## Finding the biaxial strain in the (0001) plane that gives Si3N4 (P31c) a target minimum direct gap

For Si3N4 (P31c) we ask which biaxial strain in the (0001) plane gives a minimum direct gap of 4.9 eV within 0.1 eV. The answer comes from a series of PBE calculations carried out in VASP 6.6.1. We can only run the calculation at the following settings: -2.4, -1.2, 0, +1.2 and +2.4 %.

We begin with 0 %, which gives 4.7 eV.

The result falls short of the target. To see which way to go, we make a second run at -2.4 %, giving 5.2 eV.

Drawing a straight line through the last two points, we expect the target at about -1.0 %. At -1.2 %, the nearest setting we can use, the result is 4.9 eV.

This is close enough to 4.9 eV, so the search is complete after three runs.

The following table summarises the runs discussed so far, from first to last.

| strain (%) | minimum direct gap (eV) |
|---|---|
| 0 | 4.7 |
| -2.4 | 5.2 |
| -1.2 | 4.9 |